The question is which share of Bi replaced by As gives Bi4Te3 (C2/m) a lattice parameter a of 7.05 Å, with a tolerance of 0.03 Å. SG4 calculations in VASP 6.6.1 settle it. The available settings are 0, 37.5, 62.5, 75 and 100 %. No other setting can be run.

First, 0 %: the run gives 7.63 Å. The search began at the limit of the available settings, and the result there was too high. With only one direction left open, the next run took 62.5 % and returned 7.14 Å. Drawing a straight line through the last two results puts the target near 74 %. The run at 75 %, the nearest setting, gives 7.06 Å. Since the result is within the tolerance, the search ends.